The search concerned 10 crystals of space group F-43m that contain sulfur. A density of 4.98 g/cm³, with a tolerance of 0.09 g/cm³, was to be found, and the candidates were calculated one at a time at the PBEsol level with VASP 6.6.1.

For all candidates, the mean atomic mass was known beforehand. The values are given below.

<table>
<tr><th>candidate</th><th>mean atomic mass (u)</th></tr>
<tr><td>PtTeS</td><td>118.25</td></tr>
<tr><td>FeCu6GeS8</td><td>47.89</td></tr>
<tr><td>Co5CuS8</td><td>43.91</td></tr>
<tr><td>GaBSF4</td><td>26.94</td></tr>
<tr><td>NaLiMn4S8</td><td>36.15</td></tr>
<tr><td>Rb8GeSnS8</td><td>62.86</td></tr>
<tr><td>Cu8SeSO2</td><td>54.28</td></tr>
<tr><td>InBSBr4</td><td>68.19</td></tr>
<tr><td>In5AgS8</td><td>67.03</td></tr>
<tr><td>ZnSO4</td><td>26.91</td></tr>
</table>

The selection is guided by earlier results for crystals of space group F-43m that contain sulfur, in which a higher mean atomic mass mostly went with a higher density.

For PtTeS, calculated first, the result was 7.97 g/cm³. Since the last result was too high, a candidate with a lower mean atomic mass was taken. For In5AgS8 (67.03 u), 4.93 g/cm³ was obtained. The target of 4.98 g/cm³ is thus met within the tolerance, and the search is concluded after two runs.